**Searching crystals that contain sodium for a target density**

Here there are 13 crystals that contain sodium, and the goal is the one whose density comes to 3.23 g/cm³, within 0.10 g/cm³. Each candidate is calculated separately with PBEsol, using VASP. Each candidate's mean atomic mass is already available, as listed here:

```
candidate     structure  mean atomic mass (u)
NaLaZr2O6         Fm-3m                    44
NaCoCl3            Cmcm                    38
NaLi2As         Heusler                    28
RbK3Na4Se4        P-43m                    51
Na6Se2ClO8F       Fm-3m                    27
Na2TaNbO6        P4/mmm                    42
Na3AgBr4          Pm-3m                    62
NaSr2OsS6         Fm-3m                    58
CsNaMnH6          F-43m                    24
NaCd3        Cu3Au type                    90
K2NaAlH6          Fm-3m                    13
Cs2NaInF6         Fm-3m                    52
NaHF2              R-3m                    15
```

So, going by earlier results for crystals that contain sodium, a higher mean atomic mass mostly means a higher density, and that is how the candidate is chosen. We start with NaLi2As, and its density comes out as 2.86 g/cm³. Since that is too low, NaCoCl3, with a higher mean atomic mass of 38 u, is next. Result: 3.27 g/cm³. That matches the target of 3.23 g/cm³, so this is the crystal the search was after.